We look for the pressure that brings the lattice parameter a of HgO2 (Pa-3) to 5.390 Å within 0.009 Å, calculating with HSE06 in the unnamed plane-wave code. Within this protocol, a run can be made at each of 0, 5, 10 and 15 GPa, and at no setting outside this list.

At 0 GPa, the starting point, the calculation gives 5.470 Å. The value so far is too high. Since pressure usually shortens the lattice parameters, the next run moves to 5 GPa, which gives 5.395 Å. The result lies close enough to the target of 5.390 Å, and the search stops after two runs.